Using SevenNet with SevenNet-l3i5, we go through 13 crystals that contain lanthanum, one at a time, to find an elastic constant C11 of 219 GPa within 9 GPa. From earlier calculations we already know the formation energy of each candidate:

<table>
<tr><th>candidate</th><th>structure</th><th>formation energy (eV/atom)</th></tr>
<tr><td>La2AlRuO6</td><td>R-3</td><td>−2.684</td></tr>
<tr><td>La2TiPbO6</td><td>R-3</td><td>−2.808</td></tr>
<tr><td>LaCo3Si2</td><td>P6/mmm</td><td>−0.660</td></tr>
<tr><td>LaScIn6</td><td>P4/mmm</td><td>−0.419</td></tr>
<tr><td>La2MgSiO6</td><td>P4/mmm</td><td>−3.014</td></tr>
<tr><td>LaScAlBiO6</td><td>R3</td><td>−2.623</td></tr>
<tr><td>Ca3La3Pb2</td><td>R-3m</td><td>−0.389</td></tr>
<tr><td>La2HS2F</td><td>P-6m2</td><td>−2.347</td></tr>
<tr><td>LaScTiAlO6</td><td>R3</td><td>−3.141</td></tr>
<tr><td>LaTaTe2O2</td><td>R-3m</td><td>−1.488</td></tr>
<tr><td>LaCeTa2Te2</td><td>P4mm</td><td>−0.413</td></tr>
<tr><td>La2ScGaO6</td><td>Fm-3m</td><td>−2.995</td></tr>
<tr><td>LaTi2TaO8</td><td>I-4m2</td><td>−2.960</td></tr>
</table>

Earlier results give us a hint for crystals that contain lanthanum. Those whose formation energy is higher mostly have an elastic constant C11 that is lower, so we pick candidates with that in mind. The search begins with LaTi2TaO8, which gives 263 GPa. With the result above the target, the next choice is La2HS2F, which has a higher formation energy of −2.347 eV/atom. Its result is 158 GPa. Drawing a straight line through the two latest results suggests a formation energy of about −2.703 eV/atom. The closest remaining candidate is La2AlRuO6 (−2.684 eV/atom), which gives 261 GPa. Linear estimate from the last two results: a formation energy of about −2.547 eV/atom. The nearest remaining candidate is LaScAlBiO6, with −2.623 eV/atom, and it gives 228 GPa. This is close enough, so the search ends with this crystal after four runs.